Question: at which biaxial strain in the (100) plane does the density of ZrTiSe4 (P2/m) reach 5.19 g/cm³, within 0.02 g/cm³? Answered by calculations with r2SCAN+D3(BJ) in VASP. Settings that can be run are limited to -2.4, -1.2, 0, +1.2 and +2.4 %.

Run 1, at +2.4 %, gives 5.14 g/cm³. Current value: too low. Since stretching a crystal usually lowers its density, the next setting is 0 %. Result: 5.32 g/cm³. A linear estimate gives about +1.7 %. Run at +1.2 %, nearest possible: 5.23 g/cm³. Search ended without a match. The results for +1.2 % and +2.4 %, which are neighbouring settings, lie on either side of 5.19 g/cm³, both outside tolerance. +1.2 % is closest at 5.23 g/cm³. Interpolated setting for the target: about +1.7 %.